# Locating the pressure at which Li2Te (antifluorite) attains a target density

The question addressed is which pressure brings the density of Li2Te (antifluorite) to 3.94 g/cm³, within 0.03 g/cm³. Answers are obtained from PBEsol calculations carried out in VASP. Calculations are available only at the following settings: 0, 2, 4 and 6 GPa.

At 0 GPa, the initial calculation yields 3.51 g/cm³. So far the value is too low. It is known that pressure raises the density. The search therefore moves to 4 GPa, and the result is 3.94 g/cm³. The result lies within the tolerance, so the search is concluded.